# Screening crystals that contain titanium for a chosen formation energy

In this section I try to find which of 13 crystals that contain titanium has a formation energy of −2.2879 eV/atom to within 0.0800 eV/atom, calculating the formation energy of one candidate after another with r2SCAN in VASP 6.6.1. Earlier calculations provide the mean nearest-neighbour distance of all the candidates, and these values are collected in the following table.

```
candidate            mean nearest-neighbour distance (Å)
TiW2MoSi5 (Cm)                                      2.60
TiSn3S8 (R-3m)                                      2.51
Ti2TaNbSi4 (Pmmm)                                   2.58
TiWN (P3m1)                                         2.09
Ti2SiGe3 (C2)                                       2.60
Ti3W2Si3 (P6_3/mcm)                                 2.55
HfTiAsC (P3m1)                                      2.34
BaSrZrTiO6 (F-43m)                                  2.17
TiGe2O6 (C2/c)                                      1.76
TiW3 (C2/m)                                         2.71
TiNb2C (R-3m)                                       2.39
Zr4TiC2N3 (I4/mmm)                                  2.23
Ti3MoN2 (Imm2)                                      2.03
```

Since earlier results for crystals that contain titanium show that a larger mean nearest-neighbour distance generally comes with a higher formation energy, this was used as a guide in the search. The first calculation was done for TiWN, and the result is −0.8650 eV/atom. The result is too high, which points to a smaller mean nearest-neighbour distance. The next candidate is therefore TiGe2O6, with a mean nearest-neighbour distance of 1.76 Å, and it gives −2.3014 eV/atom. As this falls within the allowed deviation from −2.2879 eV/atom, this crystal is the one that was sought, and the search stopped here.